This search looked for a crystal among 10 crystals that contain sulfur whose minimum direct gap was 2.36 eV to within 0.03 eV. Each candidate was calculated separately with HSE06@PBE in GPAW. The geometries had been relaxed with a different method, PBE+D3(BJ), prior to these calculations. Each candidate is listed below with its mean atomic mass, which was known before the search.

| candidate | structure | mean atomic mass (u) |
|---|---|---|
| Mo2SeS3 | P2_1/m | 61 |
| Sb2TeSeS | P2/m | 96 |
| WMo3Se4S4 | Pm | 76 |
| W2Mo2Se3S5 | Pm | 80 |
| Hf4SeS7 | P3m1 | 85 |
| HfSn3Se6S2 | P3m1 | 89 |
| W4Se3S5 | P1 | 94 |
| Mo2TeSeS2 | Pm | 77 |
| SI2O6 | C2/c | 42 |
| ZrSn4S10 | P-3m1 | 59 |

Among crystals that contain sulfur, a higher mean atomic mass had mostly gone with a smaller minimum direct gap in earlier results, and the choice was guided by this.

For the first candidate, SI2O6, the calculated minimum direct gap was 3.11 eV. The result was above the target, so the next candidate had a higher mean atomic mass. This was Mo2SeS3 (61 u), which gave 1.77 eV. The last two results, joined by a straight line, suggested a mean atomic mass of about 53 u. The next run was therefore for ZrSn4S10, at 59 u, and gave 2.36 eV. This crystal was accepted as the one sought, which ended the search.